Tuning the mean nearest-neighbour distance of Cd2TeSe (P3m1) through the share of Cd replaced by Zn

At which share of Cd replaced by Zn does Cd2TeSe (P3m1) reach a mean nearest-neighbour distance of 2.5225 Å, within 0.0050 Å? This is answered with Stillinger-Weber calculations in LAMMPS 22 Jul 2025. Only the settings 0, 33.3, 50, 83.3 and 100 % are available for calculation.

The first run, at 50 %, gives 2.5676 Å. The value lies too high. To find which way to go, the next run is at 83.3 %, and it gives 2.5215 Å. The deviation from 2.5225 Å is within the tolerance. In total, the search took two runs.